### Finding the biaxial strain in the (001) plane that gives Zn5TeS4 (I-4m2) its wanted mean nearest-neighbour distance

For Zn5TeS4 (I-4m2), we search for the biaxial strain in the (001) plane that yields a mean nearest-neighbour distance of 2.369 Å within 0.001 Å, running PBEsol calculations in VASP. Runs are available at 0, +0.5, +1 and +1.5 % and at no other settings.

At 0 %, the first calculation yields 2.362 Å.

The value so far is too low. Since stretching a crystal usually moves its atoms apart, the search moves to +1 %, which gives 2.369 Å.

With this result inside the tolerance, the search concludes.